The aim is to find the share of Ga replaced by Al at which Ga3In2As5 (C2) has a lattice parameter b of 5.8424 Å, to within 0.0005 Å. Calculations were performed with PBEsol using GPAW 26.7.0. Calculations are available only at the following settings: 0, 33.3, 66.7 and 100 %.

Starting at 100 %, the value obtained is 5.8368 Å.

A value that is too low at the outermost setting leaves only one direction open. This was the outcome of the first run, and the search continued with 66.7 %, which gave 5.8392 Å.

From the last two points, a linear estimate puts the target at roughly 22 %. The nearest setting is 33.3 %, where the result is 5.8422 Å.

With this result the target of 5.8424 Å is met within the tolerance, and the search ends.